### Identifying crystals of space group P2_1/m that contain oxygen with a target formation energy

Among 10 crystals of space group P2_1/m that contain oxygen, we seek one with a formation energy of -2.8770 eV/atom to within 0.0400 eV/atom, calculating the formation energy with SevenNet-l3i5 in SevenNet 0.13.0 for one candidate at a time.

The table below gives the volume per atom of each candidate, taken from previous calculations.

```
candidate      volume per atom (Å³)
BaCNClO                       20.27
Zr2N2O                        13.09
PbSO3                         15.56
HfSnO4                        11.95
ZrSiO4                        11.09
SrTeO3                        17.08
ZrGeO4                        11.98
MgGe3O4                       13.54
Li2TaNbGe2O10                 12.73
SrSO3                         14.87
```

For crystals of space group P2_1/m that contain oxygen, earlier data suggest that the formation energy is mostly higher where the volume per atom is larger, which is used to direct the search.

For the first candidate, Li2TaNbGe2O10, the calculated formation energy is -2.2508 eV/atom. Since the result lies above the target, the next candidate should have a smaller volume per atom. The choice is HfSnO4 (11.95 Å³), giving -2.5101 eV/atom. The result is above the target, so ZrSiO4, with a smaller volume per atom of 11.09 Å³, is calculated next and gives -2.8911 eV/atom. The target is reproduced within the tolerance, and this crystal is accordingly selected.